Task: among 10 crystals of space group I4/mmm that contain oxygen, locate one whose shear modulus lies within 3.0 GPa of 86.1 GPa. Each candidate gets its own SevenNet-l3i5 calculation in SevenNet.

Earlier calculations supply the mean nearest-neighbour distance of the candidates. They appear in the following table.

| candidate | mean nearest-neighbour distance (Å) |
|---|---|
| K4TaBiSb2O12 | 2.181 |
| Ca2In2O5 | 2.236 |
| La2ScO2 | 2.726 |
| Ce2AuO4 | 2.270 |
| Ba4TiNbSn2O12 | 2.223 |
| Zr2TiN2O | 2.225 |
| TaNbAl2Pb4O12 | 2.110 |
| Sc2Pb3O5F2 | 2.246 |
| Zr2N2O | 2.062 |
| Ce2CuO4 | 2.205 |

Among crystals of space group I4/mmm that contain oxygen, a larger mean nearest-neighbour distance mostly goes with a lower shear modulus, according to earlier results. The search uses this to pick candidates.

1. Starting candidate TaNbAl2Pb4O12. Result: 92.7 GPa.
2. Too high. We pick K4TaBiSb2O12 with a larger mean nearest-neighbour distance of 2.181 Å and obtain 94.5 GPa.
3. K4TaBiSb2O12 breaks the expected trend and moves the value away from the target. We note that the mean nearest-neighbour distance is not everything and continue. Since the value is too high, we try Zr2TiN2O, which has a larger mean nearest-neighbour distance (2.225 Å). Result: 84.7 GPa.

This crystal fits 86.1 GPa, so the search closes after three runs.